To determine the strain along [100] under uniaxial stress at which Pb3O4 (P4_2/mbc) attains a volume per atom of 18.694 Å³, within 0.006 Å³, a series of PET-OMAD-S calculations was carried out in UPET. Calculations are available only at -2, -1, 0, +1 and +2 %, so the search is confined to these settings.

The value obtained at 0 %, the starting point, is 18.722 Å³. It is known that stretching a crystal usually gives it more volume. As the result so far was too high, the search continued with -2 %, yielding 18.680 Å³. According to a linear estimate from the last two runs, the target lies near -1.3 %. At -1 %, the nearest setting available, the calculation yields 18.696 Å³. This lies within the tolerance, and the search ended there.